# Selecting one of the crystals that contain tin by its density of states near the Fermi level

Which of 12 crystals that contain tin has a density of states near the Fermi level of 0.18 states/eV per atom, within 0.01 states/eV per atom? To answer this, we calculate the density of states near the Fermi level of one candidate after another with LDA in PySCF. It should be mentioned that the crystal structures had been relaxed with rev-vdW-DF2 before these values were calculated.

Each candidate's mean atomic mass is known already, and the table below lists it.

<table>
<tr><th>candidate</th><th>structure</th><th>mean atomic mass (u)</th></tr>
<tr><td>ReSnSe2S2</td><td>P3m1</td><td>87.8</td></tr>
<tr><td>HfWSnSe6</td><td>P3m1</td><td>106.1</td></tr>
<tr><td>SiSnPbC</td><td>P3m1</td><td>91.5</td></tr>
<tr><td>MoSnSe4</td><td>P-6m2</td><td>88.4</td></tr>
<tr><td>PtWSnS6</td><td>P3m1</td><td>76.7</td></tr>
<tr><td>SnTeSe</td><td>P-6m2</td><td>108.4</td></tr>
<tr><td>ZnSnS2</td><td>P4mm</td><td>62.1</td></tr>
<tr><td>Sn3Te2Se4</td><td>P-3m1</td><td>103.0</td></tr>
<tr><td>WSnSeS3</td><td>P3m1</td><td>79.6</td></tr>
<tr><td>HfNbSnSe6</td><td>P3m1</td><td>96.0</td></tr>
<tr><td>WSn2Se3S3</td><td>P3m1</td><td>83.8</td></tr>
<tr><td>SnGeSiC</td><td>P3m1</td><td>57.9</td></tr>
</table>

Earlier results for crystals that contain tin show that those with a higher mean atomic mass mostly have a higher density of states near the Fermi level as well. This guides the choice of the next candidate. Starting with WSn2Se3S3, we obtain 0.27 states/eV per atom. As the result is too high, we proceed to PtWSnS6, whose mean atomic mass of 76.7 u is lower. The calculation gives 0.17 states/eV per atom. This crystal is therefore the one sought, and the search ends here.